Control of the shear modulus of AlB2SbP2 (P3m1) through the share of P replaced by As

To find the share of P replaced by As that gives AlB2SbP2 (P3m1) a shear modulus of 69.8 GPa within 0.2 GPa, I ran a series of PBEsol calculations with the unnamed plane-wave code. Only a fixed set of settings could be run, namely 0, 25, 50, 75 and 100 %.

I began at 100 %, which gave 66.7 GPa. At the extreme setting used first, the result came out too low. This left settings on one side only, and the following run, at 75 %, gave 69.3 GPa. The direction was correct, the distance not. At 25 %, further along, the result was 73.2 GPa. Because the target lies between the results for 25 % and 75 %, the next setting was 50 %, giving 70.4 GPa. The search ended without a match. The target of 69.8 GPa falls between the results for the neighbouring settings 50 % and 75 %, but both lie outside the tolerance. I report 75 % as the closest, at 69.3 GPa, and linear interpolation places the target near 64 %.